Objective: find the share of Si replaced by Sn at which the lattice parameter c of Ti3MoSi4 (Pm) reaches 6.325 Å, within 0.004 Å. Method: PET-OMAD-S calculations in UPET. The accessible settings are limited to 0, 6.25, 12.5 and 25 %.

At 25 %, the first result is 6.453 Å. First run at an extreme setting: value too high. Remaining settings are all on one side. Next run: 12.5 %, result 6.334 Å.

The step was too small. Going further, to 6.25 %, gives 6.325 Å. This is within tolerance of the target, and the search ends.